## Finding the biaxial strain in the (010) plane at which SnBr2F2 (Cmmm) has a given mean nearest-neighbour distance

Exercise: at which biaxial strain in the (010) plane does the mean nearest-neighbour distance of SnBr2F2 (Cmmm) reach 2.20 Å, within 0.01 Å? We answer this with calculations using r2SCAN+D3(BJ) in the unnamed code. Calculations are available only at -2.4, -1.2, 0, +1.2 and +2.4 %.

Start with +2.4 %. The calculation returns 2.26 Å. The value so far is too high. We know that stretching a crystal usually moves its atoms apart. So the next setting is +1.2 %, on the side this points to. It gives 2.24 Å. The last two runs define a straight line. On it, the target lies at roughly -1.2 %. The closest setting we can use is -1.2 %, which gives 2.22 Å. A linear estimate from the last two runs gives about -3.6 %. The nearest available setting is -2.4 %. There we get 2.20 Å. This meets the target of 2.20 Å within the tolerance. The search took four runs.